The task is to determine the biaxial strain in the (001) plane that brings the strain normal to the plane of Zn2Fe3Co3C2 (P4mm) to −0.813 % ± 0.200 %, by calculations with SevenNet-l3i5 in SevenNet. Calculations are available only at -2, -1, +1 and +2 %.

At −1 %, the starting point, the result is 0.872 %. The current result is too high, and a crystal that is stretched in a plane usually gets thinner across it. This points to +1 % as the next setting. The run there gives −0.724 %. The target was −0.813 %. This result is within the tolerance, so no further run is needed.